Band gap across crystals that contain sulfur: searching for a target value

We have 13 crystals that contain sulfur and want the one whose band gap is 2.1 eV, give or take 0.1 eV. Each candidate is calculated separately with mBJ in VASP. Before these calculations, the structures had been relaxed with a different method, PBE.

The mean atomic mass is already known for every candidate, as listed below.

```
candidate   structure  mean atomic mass (u)
Cd5SeS4           R3m                  76.9
ZnS          wurtzite                  48.7
CdSnSeS          Pmm2                  85.5
Zn3SeS2          P3m1                  56.5
Mg2Zn3SeS4        R3m                  45.2
Mg2Cd3SeS4        R3m                  59.3
Sn2SeS3          R-3m                  68.8
Cd4TeS3          Amm2                  84.2
Zn6Te2SeS3       P3m1                  68.6
Mg2Hg3SeS4        R3m                  85.8
TaNbS5             Cm                  62.0
Pb4TeSeSO        P2/m                 135.4
GeSb2S4         I-4m2                  63.5
```

For crystals that contain sulfur, previous results suggest that the mean atomic mass and the band gap tend to move in opposite directions. So a candidate with a higher mean atomic mass is likely to have a smaller band gap.

1. The calculation for ZnS, the first candidate, gives 3.7 eV.
2. The result is above the target, so I moved to a crystal with a higher mean atomic mass, namely Cd5SeS4 (76.9 u). That gives 2.1 eV.

So this crystal is the one, found after two runs.